Which share of Si replaced by Sn gives SiC (zinc blende) a density of 5.95 g/cm³, to a tolerance of 0.20 g/cm³? Runs with PBE in VASP 6.6.1 settle the question. The available runs are limited to the settings 0, 25, 50, 75 and 100 %.

The search begins at 0 %, which gives 3.17 g/cm³. The search began at the end of the range. That first value was too low. So the remaining settings all lie on one side. Next comes 50 %, which gives 5.38 g/cm³.

The previous step moved towards the target without reaching it. Continuing to 75 % yields 6.09 g/cm³. The result meets the target within the tolerance, and the search stops here, after three runs. The runs, interpolated, put exactly 5.95 g/cm³ at a setting of about 70.1 %.